Which of 10 crystals that contain magnesium has a density of 4.595 g/cm³, within 0.080 g/cm³? We calculate the density with LDA+U in SIESTA, one candidate at a time. For every candidate, the mean atomic mass is known in advance:

| candidate | mean atomic mass (u) |
|---|---|
| MgSnO3 (R-3) | 38.2 |
| MgTiO3 (R-3) | 24.0 |
| MgTaVO6 (Cm) | 39.1 |
| MgV2ZnF10 (C2) | 27.3 |
| Mg2CrMoO8 (Amm2) | 27.0 |
| CaMgC2O6 (R-3) | 18.4 |
| MgNbVO6 (Cm) | 29.3 |
| MgO (rock salt) | 20.2 |
| MgVSbO6 (Cm) | 32.6 |
| MgCo2O3 (P3m1) | 31.7 |

Earlier results on crystals that contain magnesium guide the selection. Where the mean atomic mass is higher, the density is mostly higher as well.

1. The first calculation treats MgVSbO6 and yields 4.721 g/cm³.
2. The value is too high. Next comes MgCo2O3, with a lower mean atomic mass of 31.7 u, and it gives 4.553 g/cm³.

This is the crystal sought. The search takes two runs in all.